For MgZn5O6 (Cm), we look for the biaxial strain in the (001) plane that brings the density to 5.06 g/cm³, allowing a tolerance of 0.01 g/cm³. Each run is a calculation with SevenNet-0 in SevenNet. We should keep in mind that runs can only be made at the following settings: -3.6, -2.4, -1.2 and 0 %.

At 0 %, the starting point, the result is 5.00 g/cm³.

The value so far is too low. Since stretching a crystal usually lowers its density, the next setting should lie on the side this indicates, and so we take -1.2 %, which gives 5.06 g/cm³.

With this the target of 5.06 g/cm³ is reached within the tolerance, and the search ends after two runs.